# The band gap of AlN (wurtzite) as a function of biaxial strain in the (11-20) plane

At which biaxial strain in the (11-20) plane the band gap of AlN (wurtzite) reaches 4.453 eV, within 0.001 eV, is determined below by a series of PBE+D3(BJ) calculations in SIESTA 5.4.2. The available runs are restricted to the settings -4.5, -3, -1.5 and 0 %.

The initial run is made at 0 % and gives 4.290 eV. Because the initial run was made at the extreme setting and its value was too low, the search could continue in one direction only. At −3 % the value is 4.451 eV. The last step brought the result closer without reaching the target. A further step to −4.5 % gives 4.453 eV. The result agrees with the target of 4.453 eV within the tolerance, so no further run is needed.